### Searching crystals of space group P6_3/mmc for a target bulk modulus

There are 9 crystals of space group P6_3/mmc to choose from. We want one with a bulk modulus of 238 GPa, give or take 7 GPa. We calculate one candidate at a time with PBEsol in the unnamed code.

We already have the volume per atom for each candidate from earlier calculations. Here they are.

| candidate | volume per atom (Å³) |
|---|---|
| Ag | 16.67 |
| Ge | 22.82 |
| NbIr3 | 14.62 |
| MgZn2 | 15.87 |
| Nb2InC | 15.48 |
| Co | 10.41 |
| Nb2AlC | 14.34 |
| Cu3Si | 11.55 |
| Nb2GaC | 14.19 |

The choice was guided by earlier results for crystals of space group P6_3/mmc. In that group, those with a larger volume per atom mostly have a lower bulk modulus. Our first candidate is Nb2InC, with a calculated bulk modulus of 174 GPa. The result is below the target. The next candidate should have a smaller volume per atom. We choose Cu3Si, at 11.55 Å³. It gives 168 GPa. For Cu3Si, the result went the wrong way. The rule of thumb does not hold here. The volume per atom alone does not decide the result. The search goes on. Since the result is too low, we look for a smaller volume per atom. Co has 10.41 Å³. Its result is 242 GPa. It meets the target within the tolerance. The search needed three runs to find this crystal.